## Dependence of the uniaxial stress of SiC (R3m) on strain along [11-20] under uniaxial stress

For SiC (R3m), the strain along [11-20] under uniaxial stress that gives a uniaxial stress of 7.07 GPa within 1.00 GPa is determined with PET-OMat-S, using UPET. No settings other than -3, -1.5, +1.5 and +3 % can be used for runs.

The first run, at -3 %, gives -14.79 GPa. Because more stretching needs more tensile stress, and the value so far is too low, the search was moved to -1.5 %. A value of -7.09 GPa was found. A linear estimate from the last two runs places the target at about +1.3 %. The run is made at +1.5 %, the nearest available setting, and gives 6.55 GPa. The target of 7.07 GPa is thereby met within the tolerance. No further runs are needed.